**Screening crystals that contain chlorine for a target band gap**

Our task is to find, among 14 crystals that contain chlorine, a crystal whose band gap is 0.470 eV, within 0.100 eV. Each candidate is calculated in turn with PBE, using VASP.

The formation energy of each candidate is known from earlier calculations and is listed below.

| candidate | formation energy (eV/atom) |
|---|---|
| K2TiCl6 (Fm-3m) | -1.82 |
| Pb2SbCl (P4/mmm) | -0.32 |
| CsKScAgCl6 (F-43m) | -1.79 |
| SrHgPCl (Pmm2) | -0.97 |
| K2ICl (R-3m) | -1.77 |
| ScAlBr4Cl2 (P-1) | -1.49 |
| Li5Br4Cl (I4/mmm) | -1.66 |
| Pb2ClOF (Cmme) | -1.60 |
| Li6Se2ICl (P4/mmm) | -1.24 |
| Cs2Pb2Br3Cl3 (P-4m2) | -1.46 |
| Ca2CuI2Cl4 (I4/mmm) | -1.47 |
| Cs2SnI3Cl3 (Fmm2) | -1.29 |
| Cs2SnICl5 (I4mm) | -1.46 |
| Ba2NCl (R-3m) | -1.31 |

To choose the next candidate, we use a trend seen in earlier results for crystals that contain chlorine: where the formation energy is higher, the band gap is mostly smaller.

1. The first candidate is Ba2NCl, and its band gap comes out as 1.118 eV.
2. Too high, then, and so the next candidate should have a higher formation energy. We take Li6Se2ICl (-1.24 eV/atom) and find 3.333 eV.
3. Contrary to the rule of thumb, Li6Se2ICl took us further from the target. The formation energy is evidently not the only factor, so we carry on. Since we are above the target, we choose a crystal with a higher formation energy. Pb2SbCl, at -0.32 eV/atom, gives 0.000 eV.
4. We fall short of the target, so the next candidate is SrHgPCl, with a lower formation energy of -0.97 eV/atom. Its result is 0.441 eV.

This is the crystal we were looking for, and the search ends here after four runs.